The band gap of BeO (wurtzite) depends on the thickness of a film with (10-10) faces. Runs with HSE06@PBE in GPAW 26.7.0 are used to find where it comes to 7.06 eV, within 0.02 eV. All calculations start from structures that had been relaxed with PBEsol. Runs can only be done at 4.7, 9.3, 14 and 18.7 Å. Nothing in between is available.

Starting at 14 Å, the calculation returns 7.34 eV.

Too high so far, and one run alone gives no direction. At 4.7 Å, the second run yields 7.06 eV.

This meets the tolerance, which ends the search after two runs.